Screening crystals of space group Fd-3m for a target band gap

One of 16 crystals of space group Fd-3m is wanted with a band gap of 4.90 eV, within 0.20 eV. Candidates are calculated one at a time with HSE06@PBE, using GPAW. These calculations started from structures already relaxed with PBEsol. What is known beforehand is the mean atomic mass of each crystal, listed in the table below.

```
candidate  mean atomic mass (u)
Sn2Sb2O7                  53.90
Hf3N4                     84.50
SnS2                      60.94
Si3N4                     20.04
RbAlO2                    36.11
Sn3N4                     58.88
La2Zr2O7                  52.02
AlTlO2                    65.84
ZrS2                      51.78
Pb2SeS                   131.36
Zr3N4                     47.10
Ge3N4                     39.13
CsAlO2                    47.97
Ir2Pb2O7                  82.80
Y2Hf2O7                   58.80
RbGaO2                    46.80
```

In earlier calculations on crystals of space group Fd-3m, a higher mean atomic mass has mostly been accompanied by a smaller band gap, which gives the search a sensible direction.

To start with, Zr3N4 is calculated and gives 1.76 eV. Being too low, the result points towards a lower mean atomic mass, so Si3N4 is tried next. Its mean atomic mass is 20.04 u, and it yields 4.73 eV. With that, the target of 4.90 eV is met within the tolerance, and the search has found its crystal after two runs.